## Maximum zone-centre phonon frequency without LO shift of TiW (Cmmm) as a function of strain along [001] under uniaxial stress

Calculations with PBE in VASP are used to locate the strain along [001] under uniaxial stress at which the maximum zone-centre phonon frequency without LO shift of TiW (Cmmm) equals 227.67 cm⁻¹ to within 0.60 cm⁻¹. Runs are available only at 0, +1.2, +2.4 and +3.6 %.

Run 1 at 0 %: 231.29 cm⁻¹.

With the first run at an end of the range and its result too high, the remaining candidates lie on one side. +1.2 % is run next and gives 227.52 cm⁻¹.

This is within the tolerance, and the search ends.

The exact target of 227.67 cm⁻¹ would lie near +1.15 %, judging by interpolation between runs.